Candidates among crystals that contain aluminium for a specified mean nearest-neighbour distance

I search 12 crystals that contain aluminium for a mean nearest-neighbour distance of 1.9036 Å ± 0.0200 Å, calculating one candidate after another with PET-OMAD-S+D3(BJ) in UPET.

The mean atomic mass is already known for each candidate, as listed below.

```
candidate          mean atomic mass (u)
Al2InAs3 (I-4m2)                   65.6
Al2GaAs3 (P3m1)                    58.1
GaAlP2 (P-4m2)                     39.7
AlB3N4 (Imm2)                      14.4
YScAl2N4 (R-3m)                    30.5
Ga3AlN4 (Pm)                       36.5
Al2BSb2As (I-4m2)                  63.9
CaAl2S4 (spinel)                   31.8
YAl2In2N5 (Cm)                     44.3
AlIn2As3 (P3m1)                    80.2
ZnAl2Se4 (I-4)                     62.2
Al2SbP (P-4m2)                     51.7
```

For crystals that contain aluminium, earlier results show mean atomic mass and mean nearest-neighbour distance mostly rising together: a higher mean atomic mass usually means a larger mean nearest-neighbour distance. I pick candidates accordingly. I start with Al2BSb2As, which gives 2.3780 Å. Too high. I pick Ga3AlN4, with a lower mean atomic mass of 36.5 u, and get 1.9083 Å. This is the crystal I was looking for, so the search ends here.